At what pressure does Ti (hcp) have a density of states near the Fermi level of 1.019 states/eV per atom, within 0.004 states/eV per atom? Calculations with PBEsol in VASP 6.6.1 answer this. Runs exist for 0, 5, 10 and 15 GPa only.

The search begins at 0 GPa, with a result of 1.056 states/eV per atom. Too high a value at the very first setting, which lies at one end of the range, leaves settings on one side only. Of these, 5 GPa is tried next and gives 1.020 states/eV per atom. That result meets the target of 1.019 states/eV per atom within the tolerance, so no further runs are needed.